### Finding the strain along [110] under uniaxial stress that gives MgZnO2 (P4/mmm) a chosen density

Runs with rigid-ion Morse in LAMMPS are used to find the strain along [110] under uniaxial stress that brings the density of MgZnO2 (P4/mmm) to 5.378 g/cm³, within 0.008 g/cm³. Calculations are available only at -3, -1.5, 0, +1.5 and +3 %.

A first run at +1.5 % yields 5.399 g/cm³. +3 % comes next and gives 5.359 g/cm³. It was chosen because the value so far is too high and stretching a crystal usually lowers its density. Between +1.5 % and +3 % no further setting exists, although the target of 5.378 g/cm³ falls between their results. Neither is close enough. +3 % comes closest, at 5.359 g/cm³, and a straight line through both results reaches the target at roughly +2.3 %.